Setting the pressure to match a wanted c-axis product of resistivity and mean free path for In2Ag (I4/mcm)

This search looks for the pressure that brings the c-axis product of resistivity and mean free path of In2Ag (I4/mcm) to 9.73 ×10⁻¹⁶ Ω m² within 0.04 ×10⁻¹⁶ Ω m², using VASP with PBEsol. The set of settings that can be run is fixed to 0, 1, 2 and 4 GPa.

The first run, at 0 GPa, gives 10.09 ×10⁻¹⁶ Ω m². With the first run at the end of the range already too high, every remaining candidate lies on one side. The workflow picks 2 GPa and obtains 9.54 ×10⁻¹⁶ Ω m².

From the last two runs, a linear estimate lands at about 1.3 GPa. The closest setting we have is 1 GPa. There the value is 9.72 ×10⁻¹⁶ Ω m². The result falls within the tolerance, which completes the search.